The aim is to identify which of 9 crystals that contain germanium has a Fermi velocity of 4.463 ×10⁵ m/s, within 0.200 ×10⁵ m/s. The Fermi velocity is calculated for one candidate at a time with PBEsol in GPAW. The table below lists the mean nearest-neighbour distance of the candidates, as determined in earlier calculations.

```
candidate  structure  mean nearest-neighbour distance (Å)
ReGe2         I4/mmm                               2.6765
TiGe2         I4/mmm                               2.7337
Ca2AgGe         Amm2                               2.9206
ZrHfSiGe      P4/mmm                               2.6792
NaLiGe2         Imm2                               2.5713
GeSnPb2        P-4m2                               2.7906
GeSn2Sb           Cm                               2.8198
WMoGe2         P-3m1                               2.5614
GePb       NiAs type                               2.9707
```

The choice of candidates is guided by earlier results for crystals that contain germanium, in which a larger mean nearest-neighbour distance mostly goes with a higher Fermi velocity.

1. A first calculation for ReGe2 gave a Fermi velocity of 5.845 ×10⁵ m/s.
2. Since the value was above the target, NaLiGe2 was tried next, with a smaller mean nearest-neighbour distance of 2.5713 Å. The result was 4.334 ×10⁵ m/s.

The value falls within the tolerance, so the search was stopped at this crystal.